At which biaxial strain in the (010) plane does the mean nearest-neighbour distance of HfTi3O8 (Cmmm) reach 2.022 Å, within 0.002 Å? This is answered with PET-OMat-S calculations in UPET. The accessible settings are limited to 0, +1.5, +3 and +4.5 %, and no intermediate values can be run.

At 0 %, the first run gives 1.977 Å.

So far the result is too low, and stretching a crystal usually moves its atoms apart. This points to +1.5 % as the next setting, which yields 1.993 Å.

The last two runs, joined by a straight line, put the target near +4.2 %. +4.5 % is the closest available setting and gives 2.023 Å.

That result lies within the tolerance, so the search stops here after three runs.